We search 10 crystals that contain cadmium for a maximum zone-centre phonon frequency without LO shift of 254.9 cm⁻¹, within 9.0 cm⁻¹, using PBEsol calculations in the unnamed code, one candidate after another. From earlier calculations, the mean nearest-neighbour distance is already known for each candidate:

| candidate | structure | mean nearest-neighbour distance (Å) |
|---|---|---|
| CsCdF3 | cubic perovskite | 2.4155 |
| Mg2Zn2CdS5 | Imm2 | 2.3941 |
| Cd3HgTe4 | P3m1 | 2.8110 |
| ZnCdSe2 | R-3m | 2.6903 |
| ZrAlCd2 | Heusler | 2.9415 |
| CdCu2SnSe4 | I-42m | 2.4477 |
| HgCdTe2 | P3m1 | 2.8133 |
| Zn2Cd2TeS3 | R3m | 2.4250 |
| CdF2 | fluorite | 2.3313 |
| ZnCdO2 | P4/mmm | 2.2529 |

Among crystals that contain cadmium, earlier results show that a larger mean nearest-neighbour distance mostly goes with a lower maximum zone-centre phonon frequency without LO shift. We use this to choose the next candidate.

As a first candidate, Mg2Zn2CdS5 gives 390.6 cm⁻¹. The result is too high, so the search moves to a larger mean nearest-neighbour distance. For ZnCdSe2, with 2.6903 Å, the value is 165.9 cm⁻¹. Since the result is too low, we pick a crystal with a smaller mean nearest-neighbour distance, namely CdCu2SnSe4 (2.4477 Å), and get 224.4 cm⁻¹. With the value below the target, CsCdF3 is chosen for its smaller mean nearest-neighbour distance of 2.4155 Å. It yields 368.0 cm⁻¹. With the value above the target, Zn2Cd2TeS3 is chosen for its larger mean nearest-neighbour distance of 2.4250 Å. It yields 325.1 cm⁻¹. Here the search comes to an end without finding a suitable crystal. Based on the results and on the rule used to choose candidates, a mean nearest-neighbour distance between 2.4250 Å and 2.4477 Å would be needed, but none of the untried candidates has one. For reference, the closest result was for CdCu2SnSe4, at 224.4 cm⁻¹.